## Matching a wanted minimum direct gap within crystals that contain oxygen

The aim is to find, among 12 crystals that contain oxygen, one whose minimum direct gap comes to 6.030 eV, within 0.200 eV. I ran HSE06+D3(BJ) in the unnamed plane-wave code for one candidate at a time. I took the crystal structures as relaxed with PBEsol and did not relax them again.

For all candidates the mean atomic mass was known beforehand, as listed here.

| candidate | structure | mean atomic mass (u) |
|---|---|---|
| MgSiO3 | R-3 | 20 |
| V2ZnO6 | C2 | 29 |
| ScAlO3 | R-3c | 24 |
| LuScO3 | R-3c | 54 |
| Cu2O | Pn-3m | 48 |
| Ba2TiSnO6 | Amm2 | 54 |
| SrTaNO2 | Pmc2_1 | 63 |
| TiSiO4 | F-43m | 23 |
| BaCaTi2O6 | P4/mmm | 37 |
| HfTiO4 | P-42_1m | 48 |
| Al2O3 | C2/m | 20 |
| La2TaSbO8 | Cm | 59 |

Among crystals that contain oxygen, the earlier calculations mostly pair a higher mean atomic mass with a smaller minimum direct gap. I applied this rule only to crystals that contain oxygen when choosing the next candidate.

1. First I calculated SrTaNO2 and got 2.237 eV.
2. That is too low, so I moved to a crystal with a lower mean atomic mass: V2ZnO6, at 29 u. It gave 4.178 eV.
3. To bring the value up, I turned to a crystal with a lower mean atomic mass. That was MgSiO3, at 20 u, which gave 8.123 eV.
4. A straight line through the last two results puts the target at a mean atomic mass of about 25 u. Of the candidates left, ScAlO3 comes nearest with 24 u, and it gave 5.760 eV.
5. From a linear estimate through the last two results, the target lies near a mean atomic mass of 24 u. The closest remaining candidate is TiSiO4, at 23 u. It gave 6.123 eV.

This crystal is the one I was looking for, so the search ends here.